## Selecting one of the crystals that contain zinc by band gap

Which of 10 crystals that contain zinc has a band gap of 2.13 eV, within 0.09 eV? I calculated the band gap with LAK in VASP 6.6.1, one candidate at a time. The crystal structures come from an earlier relaxation with PBEsol.

The known mean atomic mass of the candidates is as follows.

```
candidate            mean atomic mass (u)
Zn3HgS4 (Cm)                           66
MgZn5Te3Se3 (P3m1)                     81
ZnNiPt2 (P4/mmm)                      129
Zn3CdO4 (Cm)                           47
Zn7Se2S5 (I-4m2)                       55
EuZn2SbP (P3m1)                        87
Zn2HgSe2S (I-4m2)                      87
Zn3Au (P-6m2)                          98
Zn3AlGa2In3O12 (Cm)                    43
ZnSiO3 (Cm)                            28
```

For crystals that contain zinc, earlier results indicate that a higher mean atomic mass mostly goes with a smaller value of band gap, and I chose the candidates with this in mind.

The first candidate is MgZn5Te3Se3, and its band gap comes out as 1.50 eV.

Since the result is too low, the next candidate has a lower mean atomic mass. I chose Zn3HgS4 (66 u), which gives 2.06 eV.

This crystal meets the target of 2.13 eV, and I ended the search here.